# Finding the biaxial strain in the (100) plane that gives ZrHf2TiSe6S2 (Cm) a chosen mean nearest-neighbour distance

The question is which biaxial strain in the (100) plane gives ZrHf2TiSe6S2 (Cm) a mean nearest-neighbour distance of 2.5931 Å, with a tolerance of 0.0010 Å. Runs with r2SCAN+D3(BJ) in VASP 6.6.1 settle it. Our calculations admit no settings other than -1.5, -0.75, 0, +0.75 and +1.5 %.

A first calculation at -0.75 % returns 2.5761 Å. The value so far is too low. Since stretching a crystal usually moves its atoms apart, the next run moves to 0 %, which gives 2.5818 Å. From a linear estimate through the last two points, the target lies at about +1.49 %. At +1.5 %, the closest available setting, the calculation gives 2.5934 Å. The value falls within the tolerance, which concludes the search.